## A search among crystals that contain gallium for a given band gap

Target: a band gap of 3.662 eV, within 0.100 eV. Candidates: 12 crystals that contain gallium. Method: r2SCAN in VASP, one candidate per run. The crystal structures were relaxed with PBEsol beforehand.

We already know the mean atomic mass of all candidates. The table shows it.

| candidate | structure | mean atomic mass (u) |
|---|---|---|
| Al2GaN3 | Pm | 27.6 |
| NbGaNi2 | Heusler | 70.0 |
| Li2AlGa2As | P3m1 | 42.5 |
| Ti2GaRh | Pmmm | 67.1 |
| Al2Ga3Bi2Sb3 | R3m | 104.6 |
| Al4GaInP6 | C222 | 39.9 |
| Ga2In4As5P | P3m1 | 83.7 |
| Al2GaBSb4 | P3m1 | 77.7 |
| Sc3Ga2N5 | I4/mmm | 34.4 |
| GaCuSeO | R3m | 57.1 |
| GaInP2 | R3m | 61.6 |
| Al5GaN6 | P31m | 24.1 |

Earlier results for crystals that contain gallium show that a higher mean atomic mass mostly goes with a smaller band gap. This guides the choice. First, Sc3Ga2N5: the band gap is 0.598 eV. Below the target, the search moves to a lower mean atomic mass and takes Al5GaN6 (24.1 u). This gives 4.393 eV. A straight line through the last two results puts the target at a mean atomic mass of about 26.1 u. Of the remaining candidates, Al2GaN3 comes nearest, at 27.6 u. It gives 3.724 eV. This is the crystal sought. In total, three runs were made.